At which strain along [001] under uniaxial stress does the uniaxial stress of Al3Ga3Au2Ir2 (Pm) reach 2.57 GPa, within 0.30 GPa? I ran PET-MAD-S 1.6 calculations in UPET to find out. For this check, the available settings are -1.6, -0.8, +0.8 and +1.6 %, so the answer has to come from one of those.

First run at -1.6 %: -2.75 GPa.
The value so far is too low. Since more stretching needs more tensile stress, the next run goes to +0.8 %, which gives 1.32 GPa.
The last two runs, joined by a straight line, hit the target at roughly +1.54 %. +1.6 % is the nearest setting I can use, and it gives 2.58 GPa.
This one is inside the tolerance, and the search ends with three runs.